Aim: to find which of 10 crystals of space group R-3m has a band gap of 2.285 eV, within 0.050 eV. The band gap is calculated with AM05 in SIESTA, one candidate at a time. The candidates and their formation energy, as obtained in earlier calculations, are set out below.

| candidate | formation energy (eV/atom) |
|---|---|
| In4C3 | 1.010 |
| Mg3ZnSn2O8 | -2.024 |
| AlNi | -0.415 |
| CuScO2 | -2.374 |
| Y2Ga3N5 | -0.828 |
| AuPd | -0.051 |
| K4HgAs2 | -0.493 |
| PbC | 1.065 |
| Cu3AgO2 | -0.259 |
| CdGeN2 | 0.619 |

Among crystals of space group R-3m, earlier calculations indicate that a higher formation energy usually goes with a smaller band gap, and the search is guided accordingly.

The first candidate is AlNi, and its band gap comes out at 0.000 eV. Since the value lies below the target, CuScO2 is chosen for its lower formation energy of -2.374 eV/atom. Its result is 2.319 eV. The crystal sought has thus been found, and the search is complete.